Finding the biaxial strain in the (100) plane at which BaSrZr2O6 (Amm2) reaches a set mean nearest-neighbour distance

Using PBEsol in VASP, runs at several settings of biaxial strain in the (100) plane are made until the mean nearest-neighbour distance of BaSrZr2O6 (Amm2) lies within 0.0008 Å of 2.2070 Å. The setting must be one of -2, -1, 0, +1 and +2 %, as no other runs are possible.

The first run, at +2 %, gives 2.1917 Å.

Result of the first run: too low, at an extreme setting. That leaves the settings on one side only. Next: 0 %, which gives 2.2075 Å.

Since this lies within the tolerance of the target value, no further runs are needed.